The biaxial strain in the (11-20) plane giving Si3N4 (P31c) a volume per atom of 10.387 Å³ (within 0.010 Å³) is sought. Each run uses PBEsol in VASP 6.6.1. Runs are available only at -1.5, -1, -0.5 and 0 %.

At -1.5 %: 10.327 Å³. The result is too low, and stretching a crystal usually gives it more volume. That points to -0.5 %, which was run next and gives 10.463 Å³. Estimate by straight line: -1.06 %. Next run at -1 %: 10.394 Å³. That meets the tolerance. No further runs needed.